At which biaxial strain in the (001) plane does the mean nearest-neighbour distance of GeNi2O4 (spinel) attain 1.8747 Å, within a tolerance of 0.0007 Å? This question is addressed by PET-OMat-S calculations in UPET. The available runs are restricted to settings of -1.6, -0.8, 0, +0.8 and +1.6 %.

The search starts at 0 % and returns 1.8809 Å.

The current value is too high. As stretching a crystal usually moves its atoms apart, the appropriate next setting is -0.8 %, for which the calculation returned 1.8746 Å. With this result inside the tolerance, the search is complete after two runs in total.